Using rev-vdW-DF2 in VASP 6.6.1, I compute the formation energy of one candidate after another among 11 crystals of space group P3m1 that contain carbon until one is at 0.171 eV/atom to within 0.030 eV/atom.

Listing the volume per atom of each candidate, taken from calculations done before:

| candidate | volume per atom (Å³) |
|---|---|
| HfSi7Ge4C4 | 15.142 |
| Si7Ge4PbC4 | 15.827 |
| TiSi3C4 | 11.085 |
| SiGePbC | 20.433 |
| PtSnPbC | 21.222 |
| MoSnPbC | 20.801 |
| Ge2SnPb2C | 25.323 |
| Si7PbC4 | 14.273 |
| V2Si3Sn2C3 | 14.996 |
| TaSiC2 | 12.330 |
| Si5Ge3Sn3C5 | 16.422 |

Previous results for crystals of space group P3m1 that contain carbon link a larger volume per atom with a higher formation energy in most cases, and I choose the next candidate with that in mind.

Candidate 1 is PtSnPbC. Result: 0.606 eV/atom.

Above target. Next candidate: Si7Ge4PbC4, volume per atom 15.827 Å³, which is smaller. It gives 0.185 eV/atom.

That matches 0.171 eV/atom within tolerance, so I have my crystal.